Finding the strain along [110] under uniaxial stress that gives SrTi2PbO6 (P4mm) a set density

Goal: a density of 6.766 g/cm³ ± 0.006 g/cm³ for SrTi2PbO6 (P4mm), by varying the strain along [110] under uniaxial stress. Calculations: PBEsol, VASP. Runs can be made at -3, -1.5, 0, +1.5 and +3 % only.

The run at -1.5 % comes out at 6.752 g/cm³. Stretching a crystal usually lowers its density. With the value too low, the search moves to -3 %, which gives 6.769 g/cm³. This matches 6.766 g/cm³ within the tolerance. The search ends after two runs. By interpolation, exactly 6.766 g/cm³ corresponds to about -2.74 %.